Among 8 crystals of space group P-6m2, we look for one whose Fermi velocity is 5.46 ×10⁵ m/s, allowing 0.10 ×10⁵ m/s. Each candidate's Fermi velocity is calculated in turn using rSCAN in VASP 6.6.1. The geometries were taken from an earlier relaxation with PBEsol, a method different from the one used here. The following list gives the known mean atomic mass for all candidates.

```
candidate  mean atomic mass (u)
VMoN2                        44
ZrWN2                        76
TiMoN2                       43
TaNbC2                       74
Co3Cu                        60
CrMoN2                       44
CuAgN                        62
ZrMoN2                       54
```

Since earlier results for crystals of space group P-6m2 show that a higher mean atomic mass mostly comes with a higher Fermi velocity, we choose the next candidate with this in mind.

The first candidate is ZrWN2, whose Fermi velocity comes out at 6.44 ×10⁵ m/s. Since the result is above the target, we turn to a crystal with a lower mean atomic mass, namely TaNbC2 (74 u). It gives 6.24 ×10⁵ m/s. The value is too high. A lower mean atomic mass should help, so we take CuAgN, whose mean atomic mass is 62 u, and obtain 5.46 ×10⁵ m/s. This crystal satisfies the target of 5.46 ×10⁵ m/s, which ends the search.